Suppose we need a band gap of 1.8 eV, within 0.1 eV, and have 9 crystals of four elements to choose from. Using PBEsol in the unnamed code, we calculate the band gap of one candidate after another.

We start from the formation energy values of the candidates, which come from earlier calculations:

| candidate | formation energy (eV/atom) |
|---|---|
| AlGaInSb3 (Imm2) | -0.086 |
| ZnPb2Te2Se (I4/mmm) | -0.260 |
| CdCu2SiSe4 (Ama2) | -0.256 |
| LiAlNi4Se8 (F-43m) | -0.421 |
| LuYV2O8 (I-4) | -3.044 |
| TiTaNbC3 (I4mm) | -0.786 |
| Sr2ScTaO6 (C2/c) | -3.293 |
| Y3ScGa2N6 (Cm) | -1.212 |
| AlGaInP3 (C222_1) | -0.382 |

We can use a trend from earlier results: in crystals of four elements, a higher formation energy usually comes with a smaller band gap. First comes TiTaNbC3: 0.0 eV. Since the value is too low, the next candidate has a lower formation energy: LuYV2O8 with -3.044 eV/atom, giving 2.7 eV. This lies above the target. A crystal with a higher formation energy comes next, namely Y3ScGa2N6 (-1.212 eV/atom), and the result is 1.7 eV. This is the crystal we were looking for.